At which biaxial strain in the (001) plane does the strain normal to the plane of ScN (rock salt) come to 0.9 %, within 0.2 %? I answered this with PBE calculations in Quantum ESPRESSO 7.5. Runs can be done at -3, -1.5, +1.5 and +3 % and at no other setting.

I began with a run at +1.5 % and got -0.8 %. The current value is too low. A crystal that is stretched in a plane usually gets thinner across it, so I chose -3 % as the next setting. It gave 1.7 %.

Drawing a straight line through the last two results, I expected the target near -1.6 %. The closest setting I could use was -1.5 %, which gave 0.8 %. Since this lies within the tolerance, no further runs were needed. The search took three runs in total.